Finding the strain along [100] under uniaxial stress that gives In6SbP5 (Cm) the wanted volume per atom

I want to know at what strain along [100] under uniaxial stress the volume per atom of In6SbP5 (Cm) comes to 27.59 Å³, within 0.01 Å³, and I determine this from GFN1-xTB calculations run in tblite. For this check, calculations are possible at -1, -0.5, 0, +0.5 and +1 % only, and I cannot add intermediate settings.

My first setting was 0 %, which gives 27.65 Å³. It is known that stretching a crystal usually gives it more volume. The value I have is too high, so I stepped to -0.5 % on the appropriate side and obtained 27.62 Å³. A linear estimate from the last two points puts the target near -1.00 %. I ran the closest setting, -1 %, and got 27.59 Å³. This is close enough to the target of 27.59 Å³, and the search ends after three runs.